Searching crystals that contain niobium for a target effective electron mass

Which of 12 crystals that contain niobium has an effective electron mass of 0.684 mₑ, within 0.090 mₑ? The effective electron mass is calculated with r2SCAN+rVV10 in VASP 6.6.1 for one candidate at a time. For each candidate the band gap is already known from earlier work of this kind and appears in the table that follows.

```
candidate,band gap (eV)
KNbO3 (R3m),2.61
NbFeP (half-Heusler),0.72
NbFeBi (half-Heusler),0.85
LaNbPb2O6 (Pmm2),2.07
Li2TaNbO6 (C2),4.06
Na2TaNbO6 (R3),3.25
NbSn2BiO6 (R3),2.02
NbGaC2 (P6_3mc),0.37
Na2TaNbO6 (C2),4.32
NbPb2BiO6 (Pmm2),1.57
Nb2O5 (Cm),2.98
NbTl3P2Cl2 (Fmm2),1.09
```

Among crystals that contain niobium, a larger band gap has mostly gone together with a larger effective electron mass in earlier results, and the choice of candidates follows this trend.

Li2TaNbO6 is taken first, with a result of 1.450 mₑ. The value exceeds the target, so the search moves to a smaller band gap, taking KNbO3 (2.61 eV). Its result is 0.707 mₑ. It is thus the crystal that was looked for.